Goal of this search: a density of 2.560 g/cm³ for Mg4SiGe (R-3m), with a tolerance of 0.005 g/cm³. The setting varied is biaxial strain in the (0001) plane. Calculations use PBE in VASP. We may pick from -0.8, 0, +0.8 and +1.6 %. No other setting can be run.

We start at 0 %. The result is 2.524 g/cm³. We know that stretching a crystal usually lowers its density. The current value is too low. This points to −0.8 % as the next setting. The result is 2.557 g/cm³. It meets the tolerance. In total the search took two runs.